Screening crystals that contain cadmium for a target mean nearest-neighbour distance

The goal is a mean nearest-neighbour distance of 2.5075 Å, to within 0.0300 Å, among 13 crystals that contain cadmium. Candidates are calculated one after another with PBE+D3(BJ) in CP2K.

For all candidates, the mean atomic mass is known in advance:

| candidate | mean atomic mass (u) |
|---|---|
| Cd3TeSe2 (P-3m1) | 104 |
| MgZn2CdSe4 (Cm) | 73 |
| Zn3CdTe2S2 (Cmm2) | 78 |
| CaCdSn (P-62m) | 90 |
| InCd3 (Immm) | 113 |
| Zn3Cd3HgSe7 (R3m) | 92 |
| MgZnCd2Sn4O12 (R3) | 49 |
| Cd6SeS5 (P-4m2) | 76 |
| K2Cd2O3 (P2_1/c) | 50 |
| Zn3CdTeSeS2 (Pmm2) | 72 |
| Cd2Hg2Te2SeS (Pmm2) | 124 |
| InCd2 (I4/mmm) | 113 |
| Cd3SeS2 (I-4m2) | 80 |

Among crystals that contain cadmium, a higher mean atomic mass has mostly gone with a larger mean nearest-neighbour distance in earlier results, and the search uses this. First run: Cd3SeS2, giving 2.5670 Å. Since that is too high, Cd6SeS5, with a lower mean atomic mass of 76 u, is next. Result: 2.5551 Å. The result is above the target. We move to a lower mean atomic mass and take Zn3CdTeSeS2 (72 u), which gives 2.4405 Å. Since that is too low, MgZn2CdSe4, with a higher mean atomic mass of 73 u, is next. Result: 2.5019 Å. This crystal matches the target value 2.5075 Å, so the search stops after four runs.